# Which pressure gives Sn3Se2S (P-3m1) the required lattice parameter a

The task is to find the pressure at which the lattice parameter a of Sn3Se2S (P-3m1) reaches 4.1000 Å, within 0.0040 Å. PBEsol calculations in VASP 6.6.1 provide the answer. The setup permits calculations at 0, 1.5, 3 and 4.5 GPa and at no other settings.

At 4.5 GPa, the first run yields 4.0719 Å. The current result is too low, and pressure usually shortens the lattice parameters. The search therefore tries 1.5 GPa next and obtains 4.1273 Å. The straight line through the two latest runs hits the target at about 3.0 GPa. We take 3 GPa, the nearest setting, and obtain 4.0995 Å. That meets the target of 4.1000 Å within the tolerance, and the search stops.

The following table collects all runs from this study in the order they were carried out.

```
pressure (GPa)   a (Å)
4.5             4.0719
1.5             4.1273
3               4.0995
```